## Finding a crystal with a chosen minimum direct gap among crystals with the Heusler structure

We search 8 crystals with the Heusler structure for one with a minimum direct gap of 1.5 eV, allowing 0.2 eV either way. Each candidate is calculated on its own, with G0W0@PBE in ABINIT 10.8.3. The crystal structures themselves come from an earlier relaxation with PBEsol, a separate method. Before we start, the table shows the known mean atomic mass of every candidate.

```
candidate	mean atomic mass (u)
Cs2BrCl	95.3
CsK2Sb	83.2
CsNa2As	63.5
KNa2As	40.0
Cs2IBr	118.2
CsNa2P	52.5
NaLi2P	17.0
KNa2Sb	51.7
```

Earlier results tell us something useful about crystals with the Heusler structure: when the mean atomic mass is higher, the minimum direct gap is mostly larger as well. This guides which candidate we pick.

First we calculate KNa2As and get a minimum direct gap of 1.2 eV.

That is too low, so next we try a crystal with a higher mean atomic mass: KNa2Sb, whose mean atomic mass is 51.7 u. It gives 1.5 eV.

This crystal meets the target of 1.5 eV, so no more candidates need to be checked. In total the search took two runs.